**Selecting from crystals that contain antimony by mean nearest-neighbour distance**

We search 13 crystals that contain antimony for a mean nearest-neighbour distance of 2.5394 Å, within 0.0200 Å, calculating one candidate at a time with MS-PBEl in VASP.

Each candidate's mean atomic mass is known already. These values are listed below.

<table>
<tr><th>candidate</th><th>structure</th><th>mean atomic mass (u)</th></tr>
<tr><td>Al4Sb3As</td><td>Amm2</td><td>68.5</td></tr>
<tr><td>Ga4SbP3</td><td>P-43m</td><td>61.7</td></tr>
<tr><td>InSb</td><td>wurtzite</td><td>118.3</td></tr>
<tr><td>V6SnSb</td><td>Pm-3</td><td>68.3</td></tr>
<tr><td>Ga2SbP</td><td>P-4m2</td><td>73.0</td></tr>
<tr><td>In7Au4Sb</td><td>P-43m</td><td>142.8</td></tr>
<tr><td>GaSb</td><td>zinc blende</td><td>95.7</td></tr>
<tr><td>In4Sb3As</td><td>Amm2</td><td>112.4</td></tr>
<tr><td>GaB2Sb3</td><td>Imm2</td><td>76.1</td></tr>
<tr><td>InSb</td><td>Cmcm</td><td>118.3</td></tr>
<tr><td>FeNiSb</td><td>P-62m</td><td>78.8</td></tr>
<tr><td>Ga4Sb3As</td><td>Amm2</td><td>89.9</td></tr>
<tr><td>Ga4Sb3P</td><td>P-43m</td><td>84.4</td></tr>
</table>

To decide which candidate to try, we rely on earlier results for crystals that contain antimony, in which those with a higher mean atomic mass mostly also have a larger mean nearest-neighbour distance. For the first candidate, In7Au4Sb, the calculation gives 2.8471 Å. The value is too high. A lower mean atomic mass should help, so we take GaSb, whose mean atomic mass is 95.7 u, and obtain 2.6721 Å. That is too high, so the next candidate should have a lower mean atomic mass: FeNiSb, with 78.8 u, which gives 2.5387 Å. We have therefore found the crystal in question and can stop here.